For Ti2In3Au3 (Amm2), the pressure was sought at which the lattice parameter c equalled 10.21 Å to within 0.01 Å. All runs used PBEsol in SIESTA 5.4.2. Only the settings 0, 1.5, 3, 4.5 and 6 GPa were available for runs.

The search started at 3 GPa, which gave 10.13 Å. Because pressure usually shortens the lattice parameters, and because the value so far was too low, the search continued with 1.5 GPa. This run gave 10.17 Å. By linear estimate from the two latest runs, the target lay near 0.0 GPa. The next run used 0 GPa and gave 10.21 Å. This satisfied the target value, 10.21 Å, within the tolerance. The search was stopped after three runs.